### Share of Ti replaced by Sn and the volume per atom of TiO2 (P6_3/mmc)

This section asks one question. What share of Ti replaced by Sn gives TiO2 (P6_3/mmc) a volume per atom of 27.74 Å³, within 0.20 Å³? Runs with PBEsol in VASP settle it. The available settings are 0, 25, 50, 75 and 100 %. No others can be used.

We start at 0 %. The result is 24.20 Å³. The search started from an extreme setting. That run gave a value that was too low. All remaining settings therefore lie on one side. The next choice was 25 %, which gave 25.35 Å³.

A linear estimate from the last two runs points to about 77 %. We run the closest setting, 75 %, and get 27.67 Å³. The search ends here. The setting 75 % gives 27.67 Å³, which meets the target.